Step by step: reaching a chosen ionisation energy in GeS (single layer) by changing the strain along the line at right angles to a shortest lattice vector under uniaxial stress

We want to find the strain along the line at right angles to a shortest lattice vector under uniaxial stress at which GeS (single layer) has an ionisation energy of 4.635 eV, allowing 0.004 eV either way. Each run is a calculation with PBEsol in Quantum ESPRESSO. Runs are available at -1.2, 0, +1.2 and +2.4 % and at no other settings.

Our starting point is -1.2 %, which gives 4.584 eV.

The value from the first run, made at the end of the range, is too low. The remaining settings all lie on one side, so +1.2 % comes next. It yields 4.634 eV. This is close enough: +1.2 % gives 4.634 eV, so the target of 4.635 eV is met after two runs.